This entry records the search for a crystal, among 10 crystals of space group C2/m, with a band gap of 1.6 eV, within 0.2 eV. The band gap is calculated with HSE06 in VASP 6.6.1, one candidate at a time.

The formation energy of each candidate is known from earlier calculations and is listed below.

\begin{tabular}{lr}
\hline
candidate & formation energy (eV/atom) \\
\hline
Mg2HgC3N6 & -0.2702 \\
CdPb4Te5 & -0.4462 \\
Mg2V2O7 & -2.6673 \\
ZnPb4Te5 & -0.4029 \\
MgVS2 & -1.5641 \\
SiO2 & -2.7542 \\
Mg2GeSnO6 & -2.0568 \\
HgPb4Te5 & -0.3680 \\
Sr2ScRuO6 & -2.6312 \\
Ca2YRuO6 & -2.5765 \\
\hline
\end{tabular}

The search is guided by earlier results for crystals of space group C2/m: in these, a higher formation energy is mostly accompanied by a smaller band gap.

The search begins with HgPb4Te5, for which the calculated band gap is 0.3 eV.

This lies below the target. With its lower formation energy of -0.4029 eV/atom, ZnPb4Te5 is calculated next and gives 0.3 eV.

Too low. The search turns to MgVS2, whose formation energy of -1.5641 eV/atom is lower, and finds 2.6 eV.

Too high, so CdPb4Te5 is tried next, with a higher formation energy of -0.4462 eV/atom. Its result is 0.7 eV.

After four runs, the search is closed without a result. The rule used to select candidates, taken together with the values already computed, places the required formation energy between -1.5641 eV/atom and -0.4462 eV/atom. No untried candidate lies in this range. Of the crystals examined, CdPb4Te5 came nearest, with 0.7 eV.